**Search over biaxial strain in the (001) plane for a target mean nearest-neighbour distance in TaNbRu2 (P4/mmm)**

This section describes a search for the biaxial strain in the (001) plane that brings the mean nearest-neighbour distance of TaNbRu2 (P4/mmm) to 2.706 Å, within a tolerance of 0.001 Å. All runs used PBEsol in VASP. The setting can take only the values 0, +0.75, +1.5 and +2.25 %, and no other values were available for the calculations.

Starting at 0 %, we obtain 2.697 Å. At this point the value is too low. It is known that stretching a crystal usually moves its atoms apart. Following this, we chose +0.75 %, which gives 2.700 Å. A straight line through the last two runs reaches the target at about +2.25 %. The nearest available setting is +2.25 %, which gives 2.711 Å. Fitting a straight line to the last two points gives an estimate of about +1.57 %. The next run is at the nearest available setting, +1.5 %, and gives 2.706 Å. This is within the tolerance, so the search is complete.